### Screening crystals that contain magnesium for a chosen band gap

Our task is to find, among 12 crystals that contain magnesium, a crystal with a band gap of 2.17 eV, within 0.20 eV. Each candidate is calculated in turn with PBEsol, using VASP. The table below gives the mean nearest-neighbour distance of every candidate, taken from earlier calculations.

| candidate | mean nearest-neighbour distance (Å) |
|---|---|
| Mg6Zn4CdHgO12 (P1) | 1.9867 |
| MgMn2O4 (Fddd) | 1.9126 |
| MgNiAs (half-Heusler) | 2.4774 |
| MgMn3S4 (P-4m2) | 2.3444 |
| Mg3ZnS2O2 (Cmmm) | 2.2387 |
| Mg3Zr2O7 (Cmc2_1) | 2.0183 |
| Mg3CuO4 (C2/m) | 2.0524 |
| Ca2MgNiO6 (P4/mmm) | 2.0057 |
| MgZn4O5 (Imm2) | 1.9705 |
| Mg2SiO4 (Pnma) | 1.7627 |
| Mg3Sn (Cu3Au type) | 3.1429 |
| BaYMg4 (P-6m2) | 3.2293 |

Since earlier results for crystals that contain magnesium mostly pair a larger mean nearest-neighbour distance with a smaller band gap, we can use the mean nearest-neighbour distance to steer the search among these candidates.

The search opens with Mg3Zr2O7, whose calculated band gap is 4.39 eV.

Since the result is too high, MgNiAs comes next. Its mean nearest-neighbour distance of 2.4774 Å is larger. The calculation gives 0.00 eV.

The straight line through the two most recent results reaches the target at a mean nearest-neighbour distance of about 2.2505 Å. Choosing the nearest remaining crystal, Mg3ZnS2O2 with 2.2387 Å, we find 2.16 eV.

This crystal thus meets the target of 2.17 eV within the tolerance, and the search is complete after three runs.